Adjusting strain along [001] under uniaxial stress to reach a target longitudinal speed of sound in Ca3SbN (Pm-3m)

Using PBEsol in Quantum ESPRESSO, runs on Ca3SbN (Pm-3m) are made at several values of strain along [001] under uniaxial stress until the longitudinal speed of sound comes to 5.83 km/s, within 0.01 km/s. No settings other than -1.6, -0.8, 0, +0.8 and +1.6 % could be computed in this series.

The first run, at 0 %, gave 5.90 km/s.

The value exceeds the target, and one run alone does not indicate the direction. A second run at +1.6 % gave 5.83 km/s.

The result agrees with the target of 5.83 km/s within the tolerance, so no further runs are needed. The search took two runs.